# Which of the crystals that contain nitrogen has the Young's modulus we want

Finding which of the 10 crystals that contain nitrogen has a Young's modulus of 80 GPa, within 10 GPa, meant calculating the candidates one after the other, which I did with PET-OMat-S in UPET.

The table below lists the volume per atom of each candidate, taken from earlier calculations.

\begin{tabular}{lrr}
\hline
candidate & structure & volume per atom (Å³) \\
\hline
Zr2Hf4C5N & Pm & 12.6 \\
AlSbPN & P3m1 & 19.5 \\
CaHfN2 & P4/nmm & 15.9 \\
ScAlN2 & R-3m & 10.0 \\
CrMo5N6 & P-3m1 & 9.8 \\
Hf2SiN4 & Imma & 11.7 \\
Hf4NbCrN6 & P-3m1 & 11.0 \\
Zr2HfTiN4 & Cm & 11.5 \\
Al2GaIn2N5 & C2 & 12.8 \\
ZrNb4CrN6 & P3m1 & 10.8 \\
\hline
\end{tabular}

For crystals that contain nitrogen, earlier results show the volume per atom and Young's modulus mostly move in opposite directions: where the volume per atom is larger, the Young's modulus is mostly lower. That guided the choice.

1. To begin with I took Hf2SiN4, which gave 236 GPa.
2. Being too high, the result pointed to a crystal with a larger volume per atom. That was Al2GaIn2N5, at 12.8 Å³, with a result of 219 GPa.
3. Since the result was above the target, I moved to CaHfN2, with a larger volume per atom of 15.9 Å³, and got 83 GPa.

That makes this crystal the one being looked for, and the search stops here.